Among 16 films that contain sulfur, one with a surface energy of 0.46 J/m², within 0.03 J/m², is sought. Calculations with PBEsol in GPAW 26.7.0 are run one candidate at a time. Earlier calculations report the mean nearest-neighbour distance for all candidates. The values are collected in the following table.

```
candidate,crystal structure,film,mean nearest-neighbour distance (Å)
TaCuS3(001),Pnma,5.8 Å,2.25
Ge3TeSeS(010),Cm,7.9 Å,2.55
Zn2CdS3(110),Cmc2_1,5.8 Å,2.30
Al2CS(11-20),P3m1,3.4 Å,1.96
Li2S(110),antifluorite,10.1 Å,2.42
InTlS2(11-20),P6_3/mmc,5.7 Å,2.60
Ba2Li2CS(11-20),P-6m2,8.3 Å,2.41
Ga2GeS(110),I-42d,15.8 Å,2.42
LiTiS2(10-10),P-3m1,5.9 Å,2.40
Ga2CS(11-20),R3m,8.8 Å,2.06
Pb2TeS(11-20),R-3m,4.4 Å,2.77
Sc2GeS4(100),I-4m2,5.2 Å,2.43
LiGaS2(010),Pna2_1,11.8 Å,2.29
ZnCd4Se3S2(100),Imm2,8.3 Å,2.44
SnS2(110),I-42d,11.7 Å,2.36
Zn3TeSeS(11-20),P3m1,6.0 Å,2.37
```

For films that contain sulfur, earlier results link the mean nearest-neighbour distance and the surface energy. A larger mean nearest-neighbour distance mostly means a lower surface energy. The choice of candidates follows this rule. LiTiS2(10-10) is the first candidate. It gives 0.78 J/m². The result is above the target. The next choice is InTlS2(11-20), with a larger mean nearest-neighbour distance of 2.60 Å. It gives 0.46 J/m². This crystal is the one we looked for. The search ends here.